## Which biaxial strain in the (001) plane gives FeNi6Pt (Pmm2) the wanted density

At which biaxial strain in the (001) plane does the density of FeNi6Pt (Pmm2) reach 10.677 g/cm³, within 0.009 g/cm³? We answer this with PET-OMat-S calculations in UPET. Runs are only possible at the settings 0, +0.5, +1 and +1.5 %.

A first run at +1.5 % yields 10.614 g/cm³. The current result is too low, and stretching a crystal usually lowers its density. The search therefore moves to +0.5 % and obtains 10.737 g/cm³. A linear estimate from the last two points puts the target near +0.99 %. We run at +1 %, the closest setting, and get 10.675 g/cm³. With this result inside the tolerance, the search is complete.